# Screening crystals of space group Cm by mean nearest-neighbour distance

We look for a crystal among 13 crystals of space group Cm with a mean nearest-neighbour distance of 2.28 Å. A deviation of up to 0.03 Å is accepted. Each candidate is calculated separately with SevenNet at the SevenNet-0 level. Known values of mean atomic mass for the candidates:

```
candidate    mean atomic mass (u)
Si6Ge3Sn2C                     53
WSiGe                          95
Zn5Te3Se2                      87
CdSiO3                         38
Zr2HfTiSi8                     53
InTlBi2F8                      74
Si5Ge3PbC3                     50
Cd5Se2S3                       82
Ni3Sn3Bi                      106
HfTi2VO8                       38
Sc2InBiO6                      51
SiGe                           50
MgSn4Te2Se3                    99
```

Earlier results for crystals of space group Cm show a trend. Those with a higher mean atomic mass mostly have a larger mean nearest-neighbour distance. We use this to guide the choice.

First up is InTlBi2F8, with a mean nearest-neighbour distance of 2.33 Å. This is too high. So we pick a crystal with a lower mean atomic mass: Si6Ge3Sn2C, at 53 u. It gives 2.29 Å. This crystal matches the target within the tolerance. The search is done.